## Matching a set volume per atom for SiC (zinc blende) by varying the share of C replaced by Ge

The aim is to find the share of C replaced by Ge at which the volume per atom of SiC (zinc blende) reaches 14.8 Å³, to within 0.5 Å³. This is determined from calculations with PBEsol in VASP 6.6.1. Results can only be obtained for 0, 25, 50, 75 and 100 %.

A first run at 75 % yields 17.9 Å³.

The result exceeds the target, and a second point is needed to see which way to go. At 100 % the value is 21.3 Å³.

The last two runs, joined by a straight line, reach the target at approximately 52 %. The next run is therefore at 50 %, which gives 14.9 Å³.

This lies within the tolerance, so the search ends here.